Calculations with LDA in CP2K, made for one candidate at a time, are used to identify which of 14 crystals of space group Pmm2 has a volume per atom of 22.812 Å³, within 0.700 Å³.

Known values of the mean atomic mass for all candidates appear in the table below.

| candidate | mean atomic mass (u) |
|---|---|
| MgGaP2C2 | 30.0 |
| In4BiSb3 | 129.2 |
| MgPbSeS | 85.6 |
| Cr2SeI2O | 75.5 |
| ScB7N8 | 14.5 |
| MgInB2C2 | 30.8 |
| Ni3Si2Ge | 50.8 |
| ZnHgSeS | 94.3 |
| Al4BiSb3 | 85.3 |
| ScAlTe2H2 | 54.9 |
| B3SbN4 | 26.3 |
| TiSiSe2 | 58.5 |
| Ga4BiSb3 | 106.6 |
| SnPbSe2 | 121.0 |

Guided by earlier results for crystals of space group Pmm2, in which a higher mean atomic mass mostly came with a larger volume per atom, the search picks its candidates accordingly. The first candidate is SnPbSe2, with a calculated volume per atom of 26.451 Å³. Too high a result leads to Ga4BiSb3, a candidate with a lower mean atomic mass (106.6 u). The calculation gives 28.459 Å³. With Ga4BiSb3, the value moves away from the target despite the rule of thumb, so the mean atomic mass cannot be all that counts. The search proceeds. Since the result exceeds the target, the next candidate is Al4BiSb3, with a lower mean atomic mass of 85.3 u. Its result is 28.950 Å³. Against expectation from the mean atomic mass, the value for Al4BiSb3 lies further from the target. Other factors evidently play a part, and the search continues. Because the last result is too high, TiSiSe2 is chosen next for its lower mean atomic mass, 58.5 u. It yields 19.089 Å³. A linear estimate puts the target at a mean atomic mass of about 68.6 u. Of the remaining crystals, Cr2SeI2O is nearest, at 75.5 u, and it yields 22.488 Å³. With this value inside the tolerance, the search is complete after five runs.